I have 14 films with (010) faces to choose from, and I want one with an electron affinity of 5.317 eV within 0.090 eV. I compute the electron affinity for one candidate at a time, with LDA in VASP 6.6.1. Here are the known values of the band gap for the candidates, taken from earlier calculations.

```
candidate        crystal structure    film  band gap (eV)
ScInCu2O4(010)                C2/m   6.4 Å           0.97
TiZnMoO6(010)                   Cm   3.7 Å           2.82
CdSb(010)                     Pbca  12.2 Å           0.36
Si2N2O(010)                 Cmc2_1   8.2 Å           2.97
BaSnS2(010)                 P2_1/c   5.9 Å           1.96
Al2Ga3P5(010)                   Cm   5.7 Å           0.32
Bi3SbTe5Se(010)                 Cm   4.3 Å           0.97
Nb2O5(010)                    Pmmn   6.4 Å           1.62
GeSe2(010)                    Fdd2  15.5 Å           1.31
GeSnTe2(010)                    Cm   4.3 Å           0.41
Ta2O5(010)                    Cmmm   6.5 Å           1.86
Ga3AlN4(010)                    Cm   7.9 Å           2.03
LaYSc2O6(010)                   Cm   3.4 Å           2.84
ZnCdSb3I(010)                   Cc  15.0 Å           0.38
```

I used a trend from earlier results for films with (010) faces. Those with a larger band gap mostly have a smaller electron affinity.

1. Starting with Ga3AlN4(010), I get 3.966 eV for the electron affinity.
2. Since the result is too low, I moved to GeSnTe2(010), whose band gap is smaller at 0.41 eV. The result is 4.167 eV.
3. The value is too low. So the next pick is Al2Ga3P5(010), whose band gap is smaller, at 0.32 eV. It gives 5.362 eV.

This crystal meets the target of 5.317 eV, and I stopped the search here.